**Finding the share of Zn replaced by Cd that gives ZnSe (P6_222) the mean nearest-neighbour distance we want**

Suppose we want the mean nearest-neighbour distance of ZnSe (P6_222) to be 2.6554 Å, give or take 0.0090 Å. What share of Zn replaced by Cd is needed? Calculations with PBEsol, using the unnamed code, will tell us. We are limited to a fixed set of settings here, namely 0, 33.3, 66.7, 83.3 and 100 %, so no other values can be chosen.

Our first calculation is at 83.3 %. The result is 2.5952 Å.
That is too low, and a single run cannot tell us which way to go, so we make a second run at 100 %. It gives 2.6577 Å.
This is within the tolerance, so the search ends here.